Which of 8 crystals of two elements has a density of states near the Fermi level of 0.378 states/eV per atom, within 0.007 states/eV per atom? The density of states near the Fermi level is calculated for one candidate at a time. The calculations use PBE+D3 in VASP 6.6.1.

Each candidate's volume per atom comes from an earlier calculation. The table gathers these values.

```
candidate	structure	volume per atom (Å³)
RbBi	P4/mmm	36.5
Al2Cu	antifluorite	15.6
BP	NiAs type	10.1
Au2Bi	P6_3/mmc	21.8
BP	rock salt	9.9
Cu3P	P6_3/mmc	12.3
ZnAu	CsCl type	15.9
LaAg	CsCl type	27.3
```

Earlier results for crystals of two elements show a trend. Those with a larger volume per atom mostly have a higher density of states near the Fermi level. This guides the choice.

Cu3P is calculated first. The result is 0.075 states/eV per atom. The result is below the target. A crystal with a larger volume per atom is needed. Au2Bi has a volume per atom of 21.8 Å³, and it gives 0.372 states/eV per atom. This is the crystal we were looking for.